This page records a search for the biaxial strain in the (001) plane at which the density of WO3 (P4/nmm) comes to 7.00 g/cm³, with a tolerance of 0.01 g/cm³. All runs use r2SCAN in VASP. We can run calculations at -1.6, -0.8, 0, +0.8 and +1.6 % and at no other settings.

We start at 0 %, which gives 6.90 g/cm³.
The value so far is too low. Since stretching a crystal usually lowers its density, the next run moves to -1.6 %, which gives 6.99 g/cm³.
That is within the tolerance, and the search is complete.